**Searching crystals of space group Cmmm for a given Young's modulus**

Among 16 crystals of space group Cmmm, which one has a Young's modulus of 63.4 GPa to within 7.0 GPa? I find out by calculating candidates one by one with SevenNet-l3i5, in SevenNet 0.13.0.

For each candidate, the table gives its volume per atom from earlier calculations.

| candidate | volume per atom (Å³) |
|---|---|
| Ba2SrSn3O9 | 14.420 |
| YAl3N4 | 10.005 |
| GeSnO4 | 11.153 |
| In4As3P | 23.223 |
| Ba3HfSn2O9 | 14.730 |
| HfTeO4 | 13.708 |
| LaNiPt4 | 18.188 |
| Co3PtSi8 | 13.516 |
| ZrTiN | 14.357 |
| BaSrHf2O6 | 14.488 |
| MnAl4NiIr2 | 13.357 |
| CoWMoB2 | 10.471 |
| Ba3Nb2SnO9 | 14.572 |
| Zr2NbSiO8 | 11.610 |
| Al3InN4 | 9.678 |
| AlCu2Ir | 13.396 |

Earlier results for crystals of space group Cmmm show that those with a larger volume per atom mostly have a lower Young's modulus, and I use this to guide the choice.

Beginning with YAl3N4, I get 215.2 GPa. That is too high, so I turn to a crystal with a larger volume per atom: LaNiPt4, whose volume per atom is 18.188 Å³. It gives 148.7 GPa. To bring the value down I take In4As3P, whose volume per atom of 23.223 Å³ is larger. It yields 65.9 GPa. This is the crystal I was looking for.